**Search across crystals that contain arsenic for a given volume per atom**

Target: a volume per atom of 18.651 Å³, within 0.400 Å³, among 10 crystals that contain arsenic. Candidates are calculated sequentially with r2SCAN in the unnamed plane-wave code. Below, the candidates are listed together with their mean atomic mass, which is known beforehand.

```
candidate    structure  mean atomic mass (u)
In5SbAs3P          R3m                    95
Al2In3As5        I-4m2                    77
LiGa3As2Se2      P-4m2                    65
AlB3As2P2          R3m                    34
Al4As3P           Amm2                    45
Zr4As3N          Pm-3m                    75
GaInSbAs          Pmm2                    95
AlInAs2         Pmc2_1                    73
Ga2AgAs2          Cmmm                    79
Al3CuAs2Se2      P-4m2                    57
```

Earlier results for crystals that contain arsenic show that those with a higher mean atomic mass mostly have a larger volume per atom, and this guides the choice of the next candidate.

The first candidate is Ga2AgAs2, with a calculated volume per atom of 19.488 Å³. Since the value is too high, Zr4As3N is tried next because of its lower mean atomic mass of 75 u. Its result is 18.510 Å³. This crystal meets the target of 18.651 Å³, which concludes the search after two runs.